It was to be found at which strain along [0001] under uniaxial stress the mean nearest-neighbour distance of Co3Ni3Pt (R3m) comes to 2.4747 Å, within 0.0020 Å. For this, calculations were run with EAM in LAMMPS. Runs can only be carried out at the following settings: -2, -1, 0, +1 and +2 %.

At 0 %, the first run gave 2.4951 Å. It is known that stretching a crystal usually moves its atoms apart. With the current value too high, the search was therefore moved to -1 %, where 2.4843 Å was found.

A straight line through the last two results gives about -1.9 % for the target. The nearest available setting is -2 %, which gave 2.4740 Å. The target of 2.4747 Å is met within the tolerance, so no further runs were needed.